Looking for a work function of 4.98 eV within 0.08 eV among 11 films that contain cadmium, calculating one candidate at a time with PBE in Quantum ESPRESSO 7.5.

From earlier calculations we already know the mean nearest-neighbour distance for every candidate. Here they are:

| candidate | crystal structure | film | mean nearest-neighbour distance (Å) |
|---|---|---|---|
| CdNiSe2(11-20) | R3m | 6.1 Å | 2.383 |
| CdO(110) | rock salt | 10.1 Å | 2.307 |
| Cd2CuAuPb2(110) | F222 | 7.1 Å | 2.771 |
| Al5Cd(001) | P2/m | 21.6 Å | 2.868 |
| Na2CdPb(110) | F-43m | 10.6 Å | 3.158 |
| CaZnCd(010) | Ima2 | 12.0 Å | 2.851 |
| LiInCdNi(110) | F-43m | 6.8 Å | 2.718 |
| CdAg2(001) | Immm | 9.0 Å | 2.886 |
| CdPtPb(100) | P4/nmm | 14.2 Å | 2.779 |
| LiCdNi2P2(100) | – | 8 Å, Cd at the surface | 2.352 |
| YCd2(11-20) | P6/mmm | 7.4 Å | 3.044 |

Earlier results for films that contain cadmium show that those with a larger mean nearest-neighbour distance mostly have a smaller work function, which helps pick the next candidate.

1. Starting with Al5Cd(001): 4.05 eV.
2. That falls short. Trying a smaller mean nearest-neighbour distance with CdNiSe2(11-20) (2.383 Å) gives 4.99 eV.

So this crystal is the one the search was after. Done after two runs.